The aim of this part is to find the biaxial strain in the (001) plane at which the volume per atom of MgNi3C (Pm-3m) reaches 10.52 Å³, to within 0.02 Å³, using PBEsol calculations in VASP 6.6.1. Only the settings -2.4, -1.6, -0.8 and 0 % were available for the runs.

Starting at 0 %, the calculation returns 10.75 Å³. It is known that stretching a crystal usually gives it more volume. As the current value was too high, this pointed towards -1.6 %, and that run returned 10.52 Å³. That is within the tolerance, so this run concluded the search.